Among 12 crystals of space group P-3m1, one with a density of 7.87 g/cm³ is sought. The tolerance is 0.30 g/cm³. Calculations run one by one with VASP 6.6.1 and PBE. The table gives the known mean atomic mass for every candidate.

```
candidate,mean atomic mass (u)
MgHfMo4B12,40
Ti2C5,22
Al2Ru3,71
Sb2Se5,91
PdPtSe2,115
InAgF2,65
Sc4Mo,55
Mg2Al3,26
Na2P3,28
K2Ca3Cl,39
Be3Au2,84
Y2SiF2,49
```

Among crystals of space group P-3m1, a higher mean atomic mass mostly goes with a higher density. This rule comes from earlier results. It is used to pick the next candidate. The first candidate is Y2SiF2. Its density comes out as 4.30 g/cm³. The value is too low. The search moves to a higher mean atomic mass. For Be3Au2, with 84 u, the result is 9.99 g/cm³. The linear estimate from the last two results is a mean atomic mass of roughly 71 u. Al2Ru3, with 71 u, is the closest of those left, and its result is 7.92 g/cm³. This crystal is the one that was looked for.